### Adjusting biaxial strain in the (100) plane to reach a target strain normal to the plane in SiO2 (I-4m2)

The question is at which biaxial strain in the (100) plane the strain normal to the plane of SiO2 (I-4m2) reaches −1.08 %, within 0.10 %. We answer it with Vashishta calculations in LAMMPS 22 Jul 2025. Keep in mind that the calculations are available at -1.5, -0.75, +0.75 and +1.5 % and at no other settings.

At +0.75 %, the result is −0.54 %. At this point the result is too high. It is known that a crystal that is stretched in a plane usually gets thinner across it. Following that, the next run uses +1.5 %, and the value there is −1.05 %. This is acceptably close to the target of −1.08 %, so the search is complete.